The mean nearest-neighbour distance of CoAgO2 (R-3m) as a function of strain along [0001] under uniaxial stress, and where it meets the target

To see at which strain along [0001] under uniaxial stress CoAgO2 (R-3m) attains a mean nearest-neighbour distance of 1.968 Å, within 0.001 Å, we run a sequence of calculations with CHGNet 0.3.0+D3(BJ) in the chgnet package. We should keep in mind that runs can only be made at the following settings: -0.75, 0, +0.75 and +1.5 %.

We begin at 0 % and obtain 1.964 Å. The value so far is too low. Since stretching a crystal usually moves its atoms apart, the next setting should lie on the side this indicates, and so we take +0.75 %, which gives 1.968 Å. That meets the tolerance, and we can stop after two runs.